This search determined the biaxial strain in the (0001) plane at which the density of La2TiPbO6 (R-3) equalled 6.668 g/cm³ within 0.020 g/cm³, using PBE in VASP. At no setting other than 0, +1.2, +2.4 and +3.6 % was a run possible.

Starting at 0 %, the calculation returned 6.786 g/cm³. The value so far was too high. Since stretching a crystal usually lowers its density, the next run used +2.4 %, which gave 6.540 g/cm³. The straight line through the two most recent results crossed the target near +1.2 %. At +1.2 %, the nearest available setting, the result was 6.665 g/cm³. With this value inside the tolerance, the search was complete after three runs.